# Finding a wanted ionisation energy among films with (110) faces

The task is to find, among 14 films with (110) faces, a crystal whose ionisation energy is 5.5 eV to within 0.2 eV. I run PBE calculations in CP2K for one candidate after another. Before these calculations, I relaxed the crystal structures with r2SCAN.

I start from the band gap of each candidate, known from earlier calculations:

| candidate | crystal structure | film | band gap (eV) |
|---|---|---|---|
| ZrCoBi(110) | half-Heusler | 11.0 Å | 0.147 |
| Li2VO2F(110) | C2/m | 7.9 Å | 0.501 |
| Al7Sb2As5(110) | – | 14 Å, Sb at the surface | 0.390 |
| SiO2(110) | I-42d | 8.8 Å | 4.129 |
| MgSe(110) | zinc blende | 4.2 Å | 3.120 |
| SiGeO4(110) | I4_1md | 4.3 Å | 3.212 |
| Rb2Se(110) | antifluorite | 5.7 Å | 1.577 |
| RbBr(110) | rock salt | 12.4 Å | 3.656 |
| Ge(110) | diamond | 6.1 Å, H-capped | 1.225 |
| LaSO(110) | Cmce | 13.4 Å | 1.700 |
| AgGaS2(110) | I-42d | 8.2 Å | 1.792 |
| Li2SiO3(110) | Cmc2_1 | 4.6 Å | 4.131 |
| LiF(110) | rock salt | 7.2 Å | 6.107 |
| Ba2YTaO6(110) | Fm-3m | 6.0 Å | 2.122 |

Within films with (110) faces, the earlier data show that a larger band gap usually means a higher ionisation energy. This guides which crystal I look at next.

1. I begin the search with ZrCoBi(110) and obtain an ionisation energy of 4.0 eV.
2. Too low, so the next candidate should have a larger band gap. I pick Rb2Se(110), with 1.577 eV, which gives 3.1 eV.
3. I expected Rb2Se(110) to come closer, but its result moved away from the target. The band gap is clearly not all that counts, so I continue. To bring the value up, I go to a crystal with a larger band gap: RbBr(110) (3.656 eV). It gives 5.4 eV.

This candidate is the one I wanted, found after three runs.